Tuning the mean nearest-neighbour distance of Te2SO9 (Cmmm): a search over pressure

At which pressure does the mean nearest-neighbour distance of Te2SO9 (Cmmm) come to 1.7786 Å, within 0.0030 Å? Calculations with PBE, run in the unnamed plane-wave code, are used to find out. Calculations are available only at 0, 4, 8 and 16 GPa.

The first run, at 0 GPa, gives 1.8008 Å. At this stage the result is too high. It is known that pressure usually brings the atoms closer together, so the search moved to 8 GPa, which gave 1.7725 Å. With the target between the values found at 0 GPa and 8 GPa, the next run is made at 4 GPa, giving 1.7858 Å. No setting meets the tolerance. The target of 1.7786 Å lies between the results for the neighbouring settings 4 GPa and 8 GPa, but neither is close enough. The nearer is 8 GPa, with 1.7725 Å, and a straight line between the two results reaches the target at about 6.2 GPa.